Which of 10 crystals that contain tin has a maximum zone-centre phonon frequency without LO shift of 676 cm⁻¹, within 20 cm⁻¹? To answer this, MACE-MPA-0 calculations in MACE 0.3.16 were run for one candidate at a time. Known values of the mean atomic mass for the candidates were as follows.

| candidate | structure | mean atomic mass (u) |
|---|---|---|
| TiPtSn2Se8 | C2/m | 93 |
| Si3Ge6Sn | Cm | 64 |
| Si5Ge5Sn2 | Pm | 62 |
| SrSn2PbO6 | I4mm | 63 |
| AgPd2Sn | F-43m | 110 |
| LaCeCu2Sn2 | P-3m1 | 107 |
| YVNi2Sn2 | R3m | 82 |
| Hf2Sn3O10 | Cmmm | 58 |
| ZnCuSn4O10 | Amm2 | 48 |
| Sr2ZrSnS2O4 | I4/m | 51 |

The search drew on earlier results for crystals that contain tin, in which a higher mean atomic mass mostly coincided with a lower maximum zone-centre phonon frequency without LO shift.

Candidate 1, Si5Ge5Sn2, gave a maximum zone-centre phonon frequency without LO shift of 379 cm⁻¹. Too low. A lower mean atomic mass was sought, and ZnCuSn4O10, at 48 u, gave 667 cm⁻¹. This crystal met the target, so the search stopped here.